I looked for the biaxial strain in the (0001) plane at which the strain normal to the plane of ZnSnO3 (R32) reaches 0.7 %, within 0.1 %, by calculating it with rigid-ion Morse in LAMMPS 22 Jul 2025. Only -2, -1, +1 and +2 % can be used as settings.

A first run at +1 % results in -0.7 %.

The value so far is too low. Since a crystal that is stretched in a plane usually gets thinner across it, I moved to -1 %, which gave 0.7 %.

The value is within the tolerance, so the search was complete after two runs.